Using r2SCAN+D3(BJ) in VASP, the minimum direct gap is calculated for candidates from a set of 14 crystals of space group P2_1/m, one after another, until one reaches 4.93 eV within 0.10 eV.

For each candidate, the mean nearest-neighbour distance has already been calculated. These values are given in the table that follows.

```
candidate  mean nearest-neighbour distance (Å)
V2O5                                     1.698
PtSeS                                    2.425
HfSeS                                    2.572
SbAsO4                                   1.745
SnSeS                                    2.616
Mo2SeS3                                  2.419
ZrS3                                     2.332
BiSbTe2Se                                2.967
BiSbTe3                                  3.018
H6C6Br3N                                 1.299
TiS3                                     2.239
HfS3                                     2.321
ZrSeS                                    2.596
SbPO4                                    1.610
```

Earlier results for crystals of space group P2_1/m indicate that the mean nearest-neighbour distance and the minimum direct gap mostly move in opposite directions. Candidates with a larger mean nearest-neighbour distance are therefore expected to have a smaller minimum direct gap.

The calculation for HfSeS, the first candidate, gives 1.23 eV. The value falls short of the target. The next choice is SbPO4, which has a smaller mean nearest-neighbour distance of 1.610 Å, and the calculation gives 5.00 eV. Since this result is within the tolerance of the target value, the search among the candidates is complete.